Finding the strain along [100] under uniaxial stress that gives Sn (I4_1/amd) a target volume per atom

Calculations with r2SCAN+rVV10 in VASP are used to find the strain along [100] under uniaxial stress at which Sn (I4_1/amd) has a volume per atom of 27.207 Å³, within 0.006 Å³. Calculations can be performed at 0, +0.5, +1 and +1.5 % only.

The search starts at 0 %, where the result is 27.189 Å³.

The current value is too low. Since stretching a crystal usually gives it more volume, the next run uses +0.5 %, which gives 27.210 Å³.

The target of 27.207 Å³ is met within the tolerance after two runs.